Among 10 crystals of space group R3m, the aim was a density of states near the Fermi level of 0.567 states/eV per atom to within 0.020 states/eV per atom. Each candidate was calculated in turn with r2SCAN in VASP. Before these calculations, the crystal structures were relaxed with LDA. For guidance, the mean atomic mass was already available for every candidate, as listed.

```
candidate   mean atomic mass (u)
Al4Sb2AsN                   55.0
In4Sb2AsN                   99.0
Si4Ge2SnC3                  41.2
TaNi3CuW                   100.7
Ga4Sb2AsN                   76.4
Na4HgRh2Si                  65.8
B4Sb2AsN                    47.0
Ga5AsN4                     48.0
Li4HgRh2Si                  57.8
TiVCN                       31.2
```

We relied on a trend seen earlier for crystals of space group R3m, where those with a higher mean atomic mass mostly also had a higher density of states near the Fermi level.

First, Ga5AsN4 was calculated and gave 0.149 states/eV per atom. Too low: the next choice was In4Sb2AsN, whose mean atomic mass was higher at 99.0 u. The result was 0.176 states/eV per atom. This was too low, so the next candidate had a higher mean atomic mass: TaNi3CuW, at 100.7 u. It gave 1.114 states/eV per atom. The results from three runs and the search rule narrowed the mean atomic mass of the wanted crystal to between 99.0 u and 100.7 u. No untried candidate fell inside those bounds, so the search ended without a find. The closest value obtained was 0.176 states/eV per atom, for In4Sb2AsN.